We look for a Fermi velocity of 3.037 ×10⁵ m/s, within 0.080 ×10⁵ m/s, among 9 crystals of space group Pmmm. Each candidate gets its own PBE calculation in VASP. For each candidate, the volume per atom is known from earlier calculations. The table shows these values.

```
candidate,volume per atom (Å³)
NbVSi2,14.5
FePd3,14.7
GdZn3,20.1
MnCoPd2,13.9
MgCuSO,14.9
CaFeSO,16.9
MnCoNi2,11.2
ZrTiH2,11.6
CaMnSO,17.6
```

Earlier work on crystals of space group Pmmm links volume per atom to Fermi velocity. A larger volume per atom mostly comes with a higher Fermi velocity. The choice of candidates follows this.

The first candidate is CaFeSO. Its Fermi velocity comes out at 3.307 ×10⁵ m/s. Too high. Next comes FePd3, whose volume per atom is smaller at 14.7 Å³. Its result is 3.660 ×10⁵ m/s. With FePd3, the value went the wrong way. The volume per atom alone does not decide the outcome. We go on. Since the result is too high, the next choice is ZrTiH2, with a smaller volume per atom of 11.6 Å³. The calculation gives 2.815 ×10⁵ m/s. Too low. Next comes MnCoPd2, whose volume per atom is larger at 13.9 Å³. Its result is 2.991 ×10⁵ m/s. This is within the tolerance. The search is complete.